The runs below search for the share of P replaced by As that gives InP (zinc blende) a lattice parameter a of 6.095 Å, allowing 0.010 Å either way. They were done with r2SCAN in GPAW. Within this data set, results can only be looked up at 0, 25, 50, 75 and 100 %.

The first run, at 50 %, gives 5.997 Å.

The value is below the target, and a single run does not show the direction to take. A second run at 100 % gives 6.098 Å.

This is within the tolerance, and the search ends after two runs.

An interpolation between the runs puts the setting for exactly 6.095 Å at about 98.5 %.